Finding the strain along [001] under uniaxial stress that gives CoNiCu2 (Pmm2) its wanted mean nearest-neighbour distance

We ask at which strain along [001] under uniaxial stress the mean nearest-neighbour distance of CoNiCu2 (Pmm2) reaches 2.478 Å, within 0.001 Å, and answer this with calculations using PET-OMat-S in UPET 0.3.1. We restrict the runs to 0, +0.5, +1 and +1.5 %, and no intermediate settings are computed.

Starting at 0 %, we find 2.483 Å. With the first run at the edge of the range and its value too high, every remaining candidate lies on one side. The search turns to +1 % and obtains 2.473 Å. A straight line through the last two runs reaches the target at about +0.50 %. The nearest available setting is +0.5 %, and it gives 2.478 Å. With this result inside the tolerance, the search concludes.

The table below lists every run described above, in the order in which it was made.

```
strain (%)  mean nearest-neighbour distance (Å)
0                                         2.483
1                                         2.473
0.5                                       2.478
```